## Selecting from crystals that contain cobalt by volume per atom

Calculations with PBEsol in VASP are used to search 13 crystals that contain cobalt. The target is a volume per atom of 16.5 Å³, with a tolerance of 0.2 Å³. One candidate is calculated at a time. For every candidate, the mean atomic mass is already known. The table lists it.

| candidate | structure | mean atomic mass (u) |
|---|---|---|
| Zr4In2FeCo2Ni | Amm2 | 82.69 |
| CoB | Pnma | 34.87 |
| LuInCo2 | Pmma | 101.91 |
| VGaCo2 | Pm-3m | 59.63 |
| Al3CoNiIr | P4mm | 65.13 |
| CoRu3 | R-3m | 90.54 |
| Al3CoNiCu | P3m1 | 43.69 |
| VCo2Si | Heusler | 49.22 |
| AlCoNiRe | P4mm | 82.70 |
| Al3CoNi | Imm2 | 39.71 |
| CoO | Cmc2_1 | 37.47 |
| Co2Pt5RuSi8 | Cm | 88.69 |
| Ti4Co5Ni | P4/mmm | 54.48 |

We draw on earlier results for crystals that contain cobalt. In these, a higher mean atomic mass usually comes with a larger volume per atom. The search is guided accordingly.

The search starts with VGaCo2, which gives 11.6 Å³. Too low. We move to a higher mean atomic mass and select LuInCo2, with 101.91 u. There the value is 16.6 Å³. The search is complete after two runs. This is the crystal sought.